The question here is at which strain along [100] under uniaxial stress the density of Hf2Au (I4/mmm) reaches 15.478 g/cm³, to within 0.006 g/cm³. We answer it with revTPSS calculations in VASP. The set of possible runs is fixed: -2.25, -1.5, -0.75 and 0 %.

The search begins with a run at -1.5 %, giving 15.555 g/cm³. The value so far is too high. Since stretching a crystal usually lowers its density, the next run moves to -0.75 %, which gives 15.514 g/cm³. The linear estimate based on the last two results is about -0.09 %, so the next run is at 0 %, the nearest available setting. It gives 15.476 g/cm³. This meets the target of 15.478 g/cm³ within the tolerance, so no further runs are needed.